The aim is to find the biaxial strain in the (001) plane at which GeS2 (P4_2/nmc) has a minimum direct gap of 2.116 eV, to within 0.010 eV. The runs use MS2 in GPAW 26.7.0. The geometries were taken from an earlier relaxation with PBE+D3(BJ). The settings available for the runs are -4.5, -3, -1.5 and 0 %, and no others.

At 0 %, the first result is 1.780 eV.

The value from the first run, made at the extreme setting, is too low. With only one direction left, we take -1.5 % next. The result is 1.952 eV.

From the last two runs, a linear estimate points to -2.9 %. Rounding to the nearest available setting, we run at -3 % and obtain 2.112 eV.

That result is close enough to the target of 2.116 eV, and we stop after three runs.